# Target bulk modulus within a set of crystals that contain chlorine

Which of 16 crystals that contain chlorine has a bulk modulus of 52.17 GPa, within 2.00 GPa? To answer this, candidates are calculated one after another using PET-OMAD-S+D3(BJ) in UPET 0.3.1.

Earlier calculations give the following values of formation energy for the candidates.

```json
[
  {"candidate": "Mg2CdCl6 (C2/m)", "formation energy (eV/atom)": -1.73},
  {"candidate": "Zn3Bi2S2Cl8 (C2/m)", "formation energy (eV/atom)": -0.97},
  {"candidate": "BaCl2 (fluorite)", "formation energy (eV/atom)": -2.73},
  {"candidate": "Mg6P3Br2Cl (R32)", "formation energy (eV/atom)": -0.85},
  {"candidate": "Cs2Pb2BrCl5 (I4/mmm)", "formation energy (eV/atom)": -1.59},
  {"candidate": "NaLiCl2 (P4/mmm)", "formation energy (eV/atom)": -1.92},
  {"candidate": "CsRbAgSbCl6 (F-43m)", "formation energy (eV/atom)": -1.39},
  {"candidate": "Mg4AsCl5 (P-62m)", "formation energy (eV/atom)": -1.50},
  {"candidate": "Cd3Bi2S2Cl8 (C2/m)", "formation energy (eV/atom)": -0.97},
  {"candidate": "K4I2BrCl (Cm)", "formation energy (eV/atom)": -1.89},
  {"candidate": "HfSnCl8 (P-1)", "formation energy (eV/atom)": -1.48},
  {"candidate": "Zn2NCl (P3m1)", "formation energy (eV/atom)": -0.34},
  {"candidate": "Cu4Br3Cl (P-43m)", "formation energy (eV/atom)": -0.32},
  {"candidate": "MgCdCl4 (C2/m)", "formation energy (eV/atom)": -1.58},
  {"candidate": "CuCl (zinc blende)", "formation energy (eV/atom)": -0.38},
  {"candidate": "Mg6P3BrCl2 (R32)", "formation energy (eV/atom)": -0.90}
]
```

In earlier work on crystals that contain chlorine, those with a higher formation energy were mostly found to have a higher bulk modulus. Candidates are picked with this in mind.

The search starts with Zn2NCl, which gives 57.99 GPa.

This is too high, so a crystal with a lower formation energy comes next: CuCl, whose formation energy is −0.38 eV/atom. It gives 69.90 GPa.

Contrary to expectation, CuCl takes the value further from the target, which shows that the formation energy does not determine everything. The search goes on. With the value above the target, a candidate with a lower formation energy is needed, and Zn3Bi2S2Cl8 (−0.97 eV/atom) gives 39.25 GPa.

Linear estimate from the last two results: formation energy about −0.72 eV/atom. Closest remaining candidate: Mg6P3Br2Cl, at −0.85 eV/atom. Result: 52.39 GPa.

The result is within tolerance of the target, which identifies this as the crystal sought.